Searching among crystals of three elements for a chosen minimum direct gap

The task is to find, among 13 crystals of three elements, a crystal with a minimum direct gap of 5.710 eV, within 0.200 eV. We calculate the minimum direct gap for one candidate after another, with SCAN in VASP. We take the crystal structures as relaxed earlier with r2SCAN. For every candidate the mean atomic mass is known in advance, as listed below.

```
candidate     structure  mean atomic mass (u)
Zn2CdSe3           Imm2                  80.0
B3AsP2             P3m1                  28.2
Ga2InAs3           Imm2                  79.8
RbAgSe     half-Heusler                  90.8
Na3YCl6          P2_1/c                  37.1
Ca4Bi2O          I4/mmm                  84.9
TiSiO4           Pmc2_1                  23.3
Al4Sb3As            R3m                  68.5
La2Zr2O7          Fd-3m                  52.0
Zn2HgS3            P3m1                  71.3
MgGeP2            I-42d                  39.7
NaLiO2         P6_3/mmc                  15.5
LuBO3              R-3c                  46.8
```

The choice is guided by what earlier results show for crystals of three elements. Within this group, a higher mean atomic mass mostly comes with a smaller minimum direct gap.

We start the search with La2Zr2O7 and obtain 4.489 eV. Since the value is too low, the next candidate should have a lower mean atomic mass. We take Na3YCl6, with 37.1 u, which gives 5.809 eV. This is close enough to the target, so we have found the crystal in question.